Which biaxial strain in the (100) plane gives SiGeN2O (Cm) the minimum direct gap we want

Using PBEsol in VASP, we look for the biaxial strain in the (100) plane at which SiGeN2O (Cm) reaches a minimum direct gap of 4.072 eV, allowing 0.020 eV either way. Only a fixed set of settings is available for runs, namely -2.25, -1.5, -0.75 and 0 %.

The first run, at 0 %, gives 3.914 eV. The first run already used the setting at one end of the range, and the result came out too low. That leaves only the settings on one side, so the next run uses -1.5 %, which gives 4.220 eV. The last two runs, joined by a straight line, point to about -0.77 %. So we take -0.75 %, the closest available setting, which gives 4.074 eV. This falls inside the tolerance, so the search is finished.